We search 12 crystals of space group Pm for one with a density of 3.457 g/cm³, within 0.300 g/cm³, and calculate each candidate in turn with PBEsol in VASP.

The following table gives the mean atomic mass, known in advance, for each candidate.

```
candidate,mean atomic mass (u)
K8Si3SnO12,29.5
ZrHf3CN3,85.1
CoAgPdSn,98.0
Ti2CoWSi4,56.4
ZrTi2PtSi4,61.8
V3Al3N8,24.7
TaNb2PdSi4,73.2
MgCd2HgSe2S2,84.0
WGeO5,48.1
Nb3IrSi4,72.9
TiV3Co4Si4,45.7
AlGa2InAs4,72.6
```

For crystals of space group Pm, earlier results link a higher mean atomic mass to a higher density in most cases, and we pick candidates accordingly.

1. The first candidate is Nb3IrSi4, and its density comes out as 8.199 g/cm³.
2. The result is too high. Next comes K8Si3SnO12, whose mean atomic mass is lower at 29.5 u, and it yields 3.293 g/cm³.

This is the crystal we look for, and no further candidates are needed.